The minimum direct gap is to be calculated with G0W0@PBE in VASP, one crystal at a time, until one of 12 crystals that contain sulfur is found with a value of 1.73 eV, within 0.10 eV. The structures used here had been relaxed beforehand with a different method, LDA.

For every candidate, the mean atomic mass is known in advance:

<table>
<tr><th>candidate</th><th>structure</th><th>mean atomic mass (u)</th></tr>
<tr><td>FeS2</td><td>Pnnm</td><td>40.0</td></tr>
<tr><td>GeS2</td><td>I-42d</td><td>45.6</td></tr>
<tr><td>MgZn2S3</td><td>P3m1</td><td>41.9</td></tr>
<tr><td>Sc2SeS2</td><td>I-4m2</td><td>46.6</td></tr>
<tr><td>PbS</td><td>rock salt</td><td>119.6</td></tr>
<tr><td>SiS2</td><td>I-42d</td><td>30.7</td></tr>
<tr><td>Zn2SeS</td><td>P3m1</td><td>60.4</td></tr>
<tr><td>TiSnS4</td><td>I-4</td><td>49.1</td></tr>
<tr><td>ScPS4</td><td>I-4</td><td>34.0</td></tr>
<tr><td>ZnCdSeS</td><td>P3m1</td><td>72.2</td></tr>
<tr><td>ScAlGa2S6</td><td>R3</td><td>40.4</td></tr>
<tr><td>FeAsS</td><td>P2_1/c</td><td>54.3</td></tr>
</table>

Earlier results for crystals that contain sulfur show that those with a higher mean atomic mass mostly have a smaller minimum direct gap. This guides the choice of the next candidate.

1. We start with ScPS4. Its minimum direct gap comes out as 2.96 eV.
2. The result lies above the target, which points to a higher mean atomic mass. The next candidate is Zn2SeS, with 60.4 u, and it gives 2.83 eV.
3. The value is too high. We move to a higher mean atomic mass and take ZnCdSeS (72.2 u), which gives 1.69 eV.

With this the search is complete. This crystal meets the target of 1.73 eV within the tolerance.